The question is which of 15 films that contain aluminium has an electron affinity of 3.891 eV, within 0.090 eV. I calculate the electron affinity with revTPSS in VASP, one candidate at a time. The structures come from an earlier relaxation with PBE, not with the method used here. Earlier calculations give the band gap for each candidate, listed below.

| candidate | crystal structure | film | band gap (eV) |
|---|---|---|---|
| LiAlO2(001) | P4_12_12 | 9.4 Å | 3.9 |
| YAlO3(11-20) | – | 11 Å, O at the surface | 4.2 |
| Al4SbAs2P(11-20) | R3m | 10.2 Å | 0.5 |
| Y2Al2SeO5(11-20) | – | 11 Å, Se at the surface | 2.8 |
| AlInSbN3(100) | – | 10 Å, Sb at the surface | 1.9 |
| YSc2AlN4(110) | – | 10 Å, Al at the surface | 0.4 |
| Al2AsP(11-20) | R3m | 9.9 Å | 0.9 |
| Al5AsP4(100) | I-4 | 17.6 Å | 0.6 |
| AlBiO3(100) | C2/m | 11.8 Å | 2.5 |
| InAlSb2(11-20) | R3m | 6.8 Å | 0.2 |
| Al3In2N5(11-20) | – | 8 Å, In at the surface | 0.9 |
| AlGa2As3(010) | Imm2 | 18.3 Å | 0.9 |
| AlAs(110) | zinc blende | 22.3 Å | 1.0 |
| Al3As2N(100) | I-4m2 | 3.8 Å | 1.1 |
| AlN(11-20) | – | 8 Å, Al at the surface | 2.8 |

Among films that contain aluminium, a larger band gap mostly goes with a smaller electron affinity, according to earlier results. That guides which candidate I try. AlInSbN3(100) goes first, at 3.199 eV. Too low, so I move to a smaller band gap. Al2AsP(11-20) has 0.9 eV and comes out at 4.657 eV. From the last two results, a straight line gives about 1.4 eV for the band gap. I take Al3As2N(100) (1.1 eV), the nearest candidate left, and get 3.826 eV. That is within the tolerance, so this is the crystal the search was for.